# Searching crystals of space group C2/c for a chosen band gap

Target: a band gap of 0.82 eV, within 0.06 eV. The candidates are 10 crystals of space group C2/c. We run rev-vdW-DF2 calculations in VASP 6.6.1, one crystal after another. The mean nearest-neighbour distance of every candidate is already known from earlier calculations. Here they are.

| candidate | mean nearest-neighbour distance (Å) |
|---|---|
| PdSe2O5 | 1.773 |
| VO4 | 1.558 |
| MnIrBr6 | 2.477 |
| RuO4 | 1.700 |
| Hg2WO4 | 1.947 |
| PdCl2 | 2.320 |
| VSe4 | 2.419 |
| VTe4 | 2.737 |
| RuS4 | 2.097 |
| VS4 | 2.109 |

In earlier results for crystals of space group C2/c, candidates whose mean nearest-neighbour distance is larger mostly have a band gap that is smaller. We rely on this when choosing.

1. For RuO4, the first candidate, we get 2.33 eV.
2. The result is above the target. The next candidate should have a larger mean nearest-neighbour distance. We take VSe4, whose mean nearest-neighbour distance is 2.419 Å, and get 0.00 eV.
3. A straight line through the last two points hits the target near a mean nearest-neighbour distance of 2.166 Å. The best remaining match is VS4, at 2.109 Å. Its result is 0.81 eV.

This crystal matches the target within the tolerance. The search is done.